In this example we had 9 crystals with the wurtzite structure and wanted to find one with an elastic constant C11 of 100 GPa, within 2 GPa. We calculated the elastic constant C11 with Stillinger-Weber in LAMMPS, one candidate at a time.

The following table shows the mean nearest-neighbour distance for each candidate, taken from earlier calculations.

```
candidate  mean nearest-neighbour distance (Å)
HgSe                                     2.634
HgTe                                     2.797
HgS                                      2.537
ZnTe                                     2.642
ZnSe                                     2.455
ZnS                                      2.341
GaN                                      1.954
CdSe                                     2.620
CdS                                      2.527
```

Among crystals with the wurtzite structure, a larger mean nearest-neighbour distance had mostly gone together with a lower elastic constant C11 in earlier results. This pattern helped us decide which candidate to try. Our first calculation was for HgTe, which gave 63 GPa. Since the value was too low, the next candidate needed a smaller mean nearest-neighbour distance. We took ZnTe (2.642 Å), which gave 79 GPa. A straight line through the last two results put the target at a mean nearest-neighbour distance of about 2.439 Å. Of the candidates left, ZnSe came nearest (2.455 Å), and it gave 100 GPa. Its result fell within the tolerance of the target, and we ended the search after three runs.